### Control of ionisation energy in GaInP2 (P3m1) by thickness of a film with (11-20) faces

The task is to determine the thickness of a film with (11-20) faces at which the ionisation energy of GaInP2 (P3m1) reaches 5.51 eV, within 0.01 eV. This is addressed by calculations with PBEsol+D3 in GPAW. Structural relaxation was carried out in advance with r2SCAN, not with the method used for the values reported here. Only the following settings can be evaluated: 4, 6, 8 and 10 Å.

At 10 Å, the initial run gives 5.28 eV. With the first run at the limit of the range giving too low a value, the remaining settings all lie on one side of it. Of these, 8 Å is taken next. The result is 5.41 eV. The last step went in the right direction but not far enough. The next run, at 6 Å, gives 5.51 eV. This is within the tolerance of the target, and the search ends.